### Selecting one of the films with (001) faces by its ionisation energy

An ionisation energy of 3.534 eV, within 0.200 eV, is sought among 13 films with (001) faces. Candidates are calculated one after another with LDA in CP2K. All structures were first relaxed with r2SCAN. The values were then calculated on these structures. The following table shows the band gap for each candidate, taken from earlier calculations.

| candidate | crystal structure | film | band gap (eV) |
|---|---|---|---|
| TiO2(001) | C2/m | 6.3 Å | 2.4 |
| Cs2Se(001) | Pnma | 21.4 Å | 1.4 |
| KNaTe(001) | Pnma | 4.6 Å | 1.9 |
| Ga2O3(001) | C2/m | 22.6 Å | 1.1 |
| NaIO4(001) | I4_1/a | 11.4 Å | 2.4 |
| SiGe(001) | C2/c | 9.6 Å, H-capped | 0.5 |
| CaSe(001) | rock salt | 5.9 Å | 2.4 |
| CaTiO3(001) | Pnma | 8.0 Å | 2.1 |
| YSc4N5(001) | I4/m | 4.6 Å | 0.5 |
| CaMoO4(001) | I4_1/a | 5.7 Å | 3.5 |
| Na4ZnCdS4(001) | I222 | 21.8 Å | 1.9 |
| Na3SbS4(001) | I-43m | 7.1 Å | 2.0 |
| Al2Ga2GeO8(001) | C2/m | 22.9 Å | 1.4 |

Earlier results for films with (001) faces suggest a rule. A larger band gap mostly comes with a higher ionisation energy. Candidates were chosen with this in mind.

1. The search starts with CaTiO3(001). The result is 6.415 eV.
2. The value is too high. The search moves to a smaller band gap. YSc4N5(001), with 0.5 eV, gives 3.571 eV.

This crystal is therefore the one sought.